Search for the strain along [100] under uniaxial stress that gives GaIn3Pt2 (P-4m2) a target uniaxial stress

At which strain along [100] under uniaxial stress does the uniaxial stress of GaIn3Pt2 (P-4m2) come to 1.16 GPa, within 0.10 GPa? Calculations with PBE, run in SIESTA 5.4.2, are used to answer this. Runs can be performed at the following settings only: -2, -1, +1 and +2 %.

The first run is made at -1 %. Result: -0.64 GPa. So far the result is too low. It is known that more stretching needs more tensile stress. The next setting was therefore +1 %, which gave 0.62 GPa. A straight line through the last two runs reaches the target at about +1.9 %. The nearest available setting, +2 %, gives 1.22 GPa. The target of 1.16 GPa is met within the tolerance. The search is complete after three runs.